## Tuning the ionisation energy of Cd3HgSe2S2 (Cm) by thickness of a film with (010) faces

At which thickness of a film with (010) faces does the ionisation energy of Cd3HgSe2S2 (Cm) reach 5.89 eV, within 0.01 eV? We answer this with calculations using PBE in Quantum ESPRESSO. For this question, the set of allowed settings is fixed: 4.3, 6.5, 8.6 and 10.8 Å.

Starting at 8.6 Å, the calculation gives 5.78 eV. The value is below the target. With only one run we cannot tell which way to move, so we try 6.5 Å. The result is 5.80 eV. The result moved toward the target but did not reach it. So we go further, to 4.3 Å, and get 5.89 eV. The result meets the target of 5.89 eV within the tolerance. The search stops here.